# Which biaxial strain in the (001) plane gives CuAuPd4Sn2 (Pmmm) the maximum zone-centre phonon frequency without LO shift we want?

The task is to find the biaxial strain in the (001) plane at which CuAuPd4Sn2 (Pmmm) has a maximum zone-centre phonon frequency without LO shift of 224 cm⁻¹, within 2 cm⁻¹. I use PBEsol in the unnamed code for the calculations. For this exercise, runs are possible at -4.5, -3, -1.5 and 0 % only.

Starting at 0 %, I obtain 201 cm⁻¹. Too low on the first run, at a setting that cannot be pushed further: so the remaining candidates all lie on one side. The next run uses -1.5 % and gives 212 cm⁻¹. Drawing a straight line through the last two results, I expect the target near -3.1 %. I run the closest available setting, -3 %, and get 225 cm⁻¹. This meets the target of 224 cm⁻¹ within the tolerance, and the search stops.

The table below lists all the runs I have just described, in the order in which I made them.

| strain (%) | max. phonon at Γ, no LO shift (cm⁻¹) |
|---|---|
| 0 | 201 |
| -1.5 | 212 |
| -3 | 225 |